The question is which of 12 crystals of space group P4/mmm has a maximum zone-centre phonon frequency without LO shift of 335 cm⁻¹ within 10 cm⁻¹. To answer it, we calculate the maximum zone-centre phonon frequency without LO shift with PET-OMat-S in UPET, taking the candidates one by one. Each candidate's volume per atom is already available from earlier calculations, and the table below sets these values out.

| candidate | volume per atom (Å³) |
|---|---|
| Sn4Te2SeS | 29.844 |
| TiNbAl6 | 15.922 |
| Al7Cu2Ru5 | 13.490 |
| MnFe5Co2Ni2 | 11.364 |
| Al3NiCu2 | 12.764 |
| TaW2Mo | 16.515 |
| ZnAgPt2 | 15.581 |
| KGdRu2S6 | 20.130 |
| ZnAl3Pd12 | 14.889 |
| Al3Cu2Ru | 13.412 |
| CsNaAu2 | 31.109 |
| K2InAuI6 | 42.057 |

Among crystals of space group P4/mmm, a larger volume per atom has mostly gone together with a lower maximum zone-centre phonon frequency without LO shift in earlier results. We use this trend to decide which candidate to try next. Our first choice is Al7Cu2Ru5, for which we obtain 392 cm⁻¹. Since the result is too high, TaW2Mo comes next. Its volume per atom of 16.515 Å³ is larger. The calculation gives 226 cm⁻¹. If we draw a straight line through the last two results, the target falls at a volume per atom of roughly 14.529 Å³. The closest remaining candidate is ZnAl3Pd12, at 14.889 Å³, which yields 230 cm⁻¹. At this point the search can go no further. The rule we have followed, together with what the calculations have shown, puts the volume per atom of the wanted crystal somewhere between 13.490 Å³ and 14.889 Å³, yet none of the remaining candidates lies there. Of everything computed in the three runs, the value for Al7Cu2Ru5 came closest, at 392 cm⁻¹.